For NbRu (P4/mmm), a Fermi velocity of 4.578 ×10⁵ m/s is wanted, within 0.009 ×10⁵ m/s. The strain along [110] under uniaxial stress that gives it is found from PBE calculations in FLEUR. For the structures, an earlier relaxation with PBEsol was used. The runs are limited to -2.4, -1.2, 0, +1.2 and +2.4 %.

The search is started at 0 %. The result is 4.673 ×10⁵ m/s. The value is too high. Which way to go cannot be told from one run. A second run at +2.4 % gives 4.572 ×10⁵ m/s. The tolerance is met, so no further runs are needed.